At which share of Au replaced by Co does the mean nearest-neighbour distance of Au (fcc) reach 2.578 Å, within 0.020 Å? Calculations with PBEsol in VASP 6.6.1 are used to answer this question. Calculations are available only at the following settings: 0, 50, 75 and 100 %.

An initial run is made at 100 %, and it gives 2.447 Å. Since the first run already used an extreme setting and its result came out too low, there was no choice about the direction of the next step. That step was 75 %, with a result of 2.576 Å. This meets the target within the tolerance, and two runs were needed in all.